## Finding the biaxial strain in the (001) plane that gives Cu2ZnSnSe4 (I-4) a chosen volume per atom

The question is which biaxial strain in the (001) plane brings the volume per atom of Cu2ZnSnSe4 (I-4) to 23.03 Å³, within 0.04 Å³. Runs with r2SCAN in the unnamed code are used to find it. Runs could be carried out at -2, -1, 0, +1 and +2 % and at no other setting.

Starting at 0 %, the calculation returns 23.10 Å³.

It is known that stretching a crystal usually gives it more volume. With the current value too high, this fixes the side on which the next setting lies. The run at -1 % gave 22.92 Å³. The search ends without a setting that meets the target. The results for the neighbouring settings -1 % and 0 % enclose the target of 23.03 Å³. Both lie outside the tolerance. The better of the two is 0 %, which gives 23.10 Å³. Interpolating linearly between them gives about -0.4 % for the target.